To find the thickness of a film with (010) faces for which the ionisation energy of GaIn3P4 (Cm) is 5.72 eV (within 0.02 eV), I ran a series of r2SCAN calculations in VASP 6.6.1. Only 4.1, 6.1, 8.1 and 10.2 Å can be used as settings.

At 10.2 Å, the first calculation yields 5.52 eV. The value from the first run, taken at an end of the range, was too low. The settings left to try all lie on the same side of it. Of these, 8.1 Å is next, with a result of 5.62 eV. The change was in the right direction but too small. Going further, to 4.1 Å, gives 5.83 eV. Because the results at 4.1 Å and 8.1 Å lie on either side of the target, I tried 6.1 Å next. This gives 5.72 eV. The value is within the tolerance, so the search was complete after four runs.